## Screening crystals that contain aluminium for a specified effective hole mass

The aim is to find, among 12 crystals that contain aluminium, one with an effective hole mass of 0.08 mₑ, within 0.02 mₑ. Candidates are calculated one by one with r2SCAN in VASP. The band gap of each candidate is known from previous calculations:

| candidate | band gap (eV) |
|---|---|
| Sc2Al3InN6 (Amm2) | 2.027 |
| AlGa5Sb6 (C222) | 0.602 |
| Al2Ga2InSb5 (Cm) | 0.826 |
| Al8As5P3 (Amm2) | 1.711 |
| Al3GaSb2As2 (Amm2) | 0.781 |
| Al5GaAs6 (Pmm2) | 1.774 |
| AlCuSeS (Cc) | 1.904 |
| YSc2AlN4 (Cm) | 0.815 |
| AlGa2In2Sb5 (C222) | 0.370 |
| Al4Bi2SbAs (P-42m) | 0.763 |
| Al2CO (I-42d) | 2.299 |
| Al3Ga3Sb2As3P (Cm) | 1.168 |

The choice follows a trend seen in earlier results for crystals that contain aluminium: where the band gap is larger, the effective hole mass is mostly larger. The first candidate is Al8As5P3, with a calculated effective hole mass of 0.33 mₑ. To bring the value down, Al3Ga3Sb2As3P is taken next, with a smaller band gap of 1.168 eV. It gives 0.19 mₑ. A straight line through the last two results puts the target at a band gap of about 0.741 eV. Of the remaining candidates, Al4Bi2SbAs comes nearest, with 0.763 eV. It gives 0.12 mₑ. Joining the last two results by a straight line, the target corresponds to a band gap near 0.532 eV. Next is AlGa5Sb6, at 0.602 eV, giving 0.08 mₑ. This crystal meets the criterion, so no further candidates are checked.